To find which of 11 crystals of two elements reaches a Debye temperature of 1049 K within 40 K, the candidates are calculated in turn with MACE-MPA-0 in MACE. For each candidate, the mean nearest-neighbour distance is already known from previous calculations and is listed below.

```
candidate          mean nearest-neighbour distance (Å)
Pd5Sn (R32)                                     2.8212
FeRh (CsCl type)                                2.6123
SiC3 (P-4m2)                                    1.6949
Si3P4 (P-43m)                                   2.2808
ThNi2 (P6/mmm)                                  2.5929
LaSn4 (Cmcm)                                    3.1844
NbMo7 (Im-3m)                                   2.7503
NaBr (rock salt)                                3.0216
AgTe3 (Im-3m)                                   3.0711
YIn3 (Cu3Au type)                               3.2876
SiC (wurtzite)                                  1.9012
```

Previous results for crystals of two elements point to a common trend, in which candidates with a larger mean nearest-neighbour distance mostly have a lower Debye temperature. This trend is used to pick the next candidate. The first candidate is FeRh, with a calculated Debye temperature of 349 K. The last result falls short of the target, so SiC3 is calculated next, with a smaller mean nearest-neighbour distance of 1.6949 Å. It gives 1139 K. By a straight line through the two latest results, the target lies near a mean nearest-neighbour distance of 1.7994 Å. So next is SiC, at 1.9012 Å: 1074 K. This crystal is the one that was looked for, so the search ends here.